The target is a minimum direct gap of 1.09 eV for BiSbTeSe2 (single layer), to within 0.01 eV. Runs with PBE in GPAW 26.7.0 at different values of the biaxial strain in its plane are used to locate it. The available settings for this search are 0, +1, +2 and +3 %, so the answer has to be taken from these alone.

At 0 %, the starting point, the result is 1.18 eV.

The starting setting was at one end of the range, and the value it produced is too high. This leaves only settings on one side to try. We therefore continue with +1 %, which yields 1.14 eV.

From a straight line through the latest two values, the target falls at roughly +2.2 %. Running the nearest setting, +2 %, gives 1.09 eV.

After three runs, the setting +2 % gives 1.09 eV and satisfies the target.

The complete set of runs, in order of execution, is given in the table that follows.

\begin{tabular}{lr}
\hline
strain (\%) & minimum direct gap (eV) \\
\hline
0 & 1.18 \\
1 & 1.14 \\
2 & 1.09 \\
\hline
\end{tabular}